**Screening crystals that contain gallium for a target band gap**

Calculations with PBE in VASP are used to identify which of 11 crystals that contain gallium has a band gap of 1.14 eV, within 0.06 eV. The candidates are treated one at a time. The following table gives the mean atomic mass of every candidate, which is known in advance.

```
candidate,structure,mean atomic mass (u)
Al3Ga2As4P,R3m,55.1
Sr2GaIn2Pb,P3m1,113.6
Al5GaInAs6P,Cm,57.1
Zn3Al2GaIn3O12,Cm,40.8
Al5GaN6,Cm,24.1
Ga6As,R-3m,70.5
YGaN2,R-3m,46.7
Ga4W,Immm,92.5
GaCoAgSb,Pmn2_1,89.6
Ga3In2As5,R3m,81.3
AlGa2P3,R3,43.2
```

In earlier results for crystals that contain gallium, the mean atomic mass and the band gap mostly move in opposite directions: a higher mean atomic mass goes with a smaller band gap. This is used to select candidates.

The first crystal calculated is YGaN2, with the result 1.60 eV. With the value too high, Al5GaInAs6P is chosen next for its higher mean atomic mass of 57.1 u. Its result is 1.13 eV. This crystal is therefore the one sought, and the search ends.